**Which biaxial strain in the (0001) plane gives WS2 (P6_3/mmc) the strain normal to the plane we want?**

We want to know at which biaxial strain in the (0001) plane the strain normal to the plane of WS2 (P6_3/mmc) comes to 0.41 %, allowing 0.07 % either way. vdW-DF-cx calculations in SIESTA 5.4.2 will tell us. Keep in mind that runs exist for -2, -1, +1 and +2 % only.

Starting at +1 %, we obtain -0.36 %. The current value is too low. We know that a crystal that is stretched in a plane usually gets thinner across it. That points to -2 % as the next setting, and it gives 0.76 %.

A linear estimate based on the last two runs points to about -1.1 %. We take the nearest available setting, -1 %, which gives 0.38 %. That meets the target of 0.41 % within the tolerance, and the search ends.

All runs so far are summarised below, listed in the order in which they were made.

| strain (%) | normal strain (%) |
|---|---|
| 1 | -0.36 |
| -2 | 0.76 |
| -1 | 0.38 |